We look for a shear modulus of 16.57 GPa, within 3.00 GPa, among 12 crystals of four elements. The candidates are calculated one after the other with SevenNet-l3i5, run in SevenNet 0.13.0. The mean nearest-neighbour distance of each candidate has been calculated before. These results are collected below.

```
candidate,mean nearest-neighbour distance (Å)
Ta9FeCoS6 (P-6),2.46
Ba3Ti2TaO9 (P4/mmm),2.17
LiInSeS (I2_12_12_1),2.51
Ba2TaGaO6 (Fm-3m),2.20
LaTiAl2O6 (P-3m1),1.93
GaInCd2O5 (P6_3/mmc),2.10
Lu3GaInN5 (R3m),2.31
CsRbHfCl6 (F-43m),2.75
Zn7HgSe4S4 (Pm),2.41
CsTeSeO6 (Imma),2.06
ZnCdSn2O6 (Cm),2.05
MnGaInO4 (R3m),2.04
```

Earlier results for crystals of four elements show that those with a larger mean nearest-neighbour distance mostly have a lower shear modulus. We use this to guide the choice.

1. We start the search with Ta9FeCoS6 and obtain 27.04 GPa.
2. Too high. To bring the value down, we move to a larger mean nearest-neighbour distance. The next candidate is LiInSeS with 2.51 Å, and it gives 15.43 GPa.

We are now within the tolerance, so this is the crystal the search was meant to find.